A crystal with a specified ionisation energy from among films with (001) faces

Calculations with GPAW at the PBEsol level were carried out candidate by candidate to find which of 14 films with (001) faces has an ionisation energy of 5.6 eV within 0.1 eV. All calculations were carried out on structures that had been relaxed beforehand using r2SCAN. Earlier calculations provide the band gap for every candidate, as summarized below.

```
candidate       crystal structure                    film  band gap (eV)
PbO2(001)                  rutile                   3.4 Å            1.3
CaSO4(001)                   Cmcm                  10.5 Å            5.5
PtSbAs(001)                 P2_13                   6.2 Å            0.3
Pb4TeSe2S(001)               C2/m                  21.3 Å            0.6
BaGeO3(001)            P2_12_12_1                  19.3 Å            3.3
MgSiO3(001)                  C2/c                   7.4 Å            3.0
Ag2CO3(001)                P2_1/m                  14.8 Å            0.8
HfSnO4(001)                P2_1/m                  13.6 Å            2.1
SiGeO4(001)                  P2/c                   4.7 Å            3.9
MgZnO2(001)                     –  8 Å, Zn at the surface            1.4
TaNO(001)                    C2/m                  19.2 Å            1.6
NaI(001)                rock salt                  12.8 Å            3.7
ZnWO4(001)                   P2/c                  12.3 Å            2.6
GeO2(001)                P4_12_12                   7.2 Å            2.3
```

The choice among the candidates is guided by earlier results for films with (001) faces, in which a larger band gap mostly came with a higher ionisation energy.

A first calculation for PtSbAs(001) gives 4.9 eV. With the result below the target, we turned to PbO2(001), whose band gap of 1.3 eV is larger, and found 7.6 eV. On a linear estimate from the two most recent results, the target corresponds to a band gap near 0.6 eV. The closest remaining candidate is Pb4TeSe2S(001), at 0.6 eV. Its result is 4.9 eV. A linear estimate from the last two results places the target near a band gap of 0.8 eV. The closest remaining candidate is Ag2CO3(001), with 0.8 eV. It gives 6.2 eV. The search therefore concludes without finding a suitable crystal. According to the guiding rule and the values obtained so far, the band gap of the wanted crystal should lie between 0.6 eV and 0.8 eV, but every untried candidate lies outside this window. The nearest value, 6.2 eV, was found for Ag2CO3(001).